The target is an effective hole mass of 0.40 mₑ, within 0.06 mₑ, among 12 crystals that contain aluminium. Each candidate is calculated separately with PBE in CP2K. The crystal structures come from an earlier relaxation with PBEsol.

The table lists the minimum direct gap of each candidate from earlier calculations.

```
candidate,minimum direct gap (eV)
Sc2AlInN4 (R-3m),2.1
Al2InB5N8 (I-4m2),3.1
LaLuAl2O6 (I-42m),3.8
AlGa2AsP2 (Imm2),1.6
Al2Ga2GeO8 (C2/m),3.0
BaHfAl2O6 (R32),3.3
Sc2AlGaO6 (P-6m2),3.4
Sc3Zn2AlO8 (R-3m),3.3
Sc6AlGaN8 (P3m1),1.2
AlBN2 (P3m1),5.1
AlGaInAs3 (Cm),0.6
ScAlGaInO6 (R3),3.5
```

Among crystals that contain aluminium, a larger minimum direct gap mostly goes with a larger effective hole mass, according to earlier results. The search uses this.

First comes Al2Ga2GeO8, which gives 3.39 mₑ. This is above the target. A candidate with a smaller minimum direct gap should help, and AlGaInAs3 has one, at 0.6 eV. Its result is 0.10 mₑ. The last two results, joined by a straight line, suggest a minimum direct gap of about 0.8 eV. Among the rest, Sc6AlGaN8 (1.2 eV) is nearest. It gives 0.37 mₑ. This crystal is the one looked for, found after three runs.